Target: an elastic constant C12 of 39.7 GPa, within 1.0 GPa. Candidates: 13 crystals of space group P3m1. Method: PET-MAD-S 1.6+D3(BJ) in UPET, one candidate at a time. The table lists the volume per atom of each candidate from earlier calculations.

\begin{tabular}{lr}
\hline
candidate & volume per atom (Å³) \\
\hline
Ga6As5P & 22.023 \\
HfSn4Se2S8 & 23.453 \\
AlGa2P3 & 20.074 \\
Hf4SeS7 & 22.700 \\
Hf2Se3S & 24.340 \\
SiSnC2 & 13.044 \\
AlGa2Sb3 & 28.630 \\
AsTeI & 32.016 \\
ZnHgBiI & 34.927 \\
GaIn3Se4 & 28.159 \\
Mo4Te3Se5 & 22.428 \\
In8Te2Se3S3 & 29.636 \\
AlGa2As3 & 22.488 \\
\hline
\end{tabular}

Among crystals of space group P3m1, a larger volume per atom mostly goes with a lower elastic constant C12. Earlier results show this, and the search uses it. First candidate: AlGa2Sb3. Result: 33.6 GPa. This falls short. The next candidate, GaIn3Se4, has a smaller volume per atom of 28.159 Å³. Its result is 22.8 GPa. The result for GaIn3Se4 moved away from the target, against the rule of thumb. So volume per atom is not all that counts. The search goes on. Since the value is too low, the search turns to a smaller volume per atom, choosing Hf2Se3S (24.340 Å³). It gives 24.7 GPa. Too low. We pick a candidate with a smaller volume per atom, AlGa2P3 (20.074 Å³). The result is 49.2 GPa. By a straight line through the last two points, the target lies at a volume per atom near 21.728 Å³. We pick Ga6As5P, with 22.023 Å³. It gives 45.3 GPa. A straight line through the last two results points to a volume per atom of about 24.822 Å³. So HfSn4Se2S8, with 23.453 Å³, is next. This gives 39.1 GPa. This is the crystal the search looked for.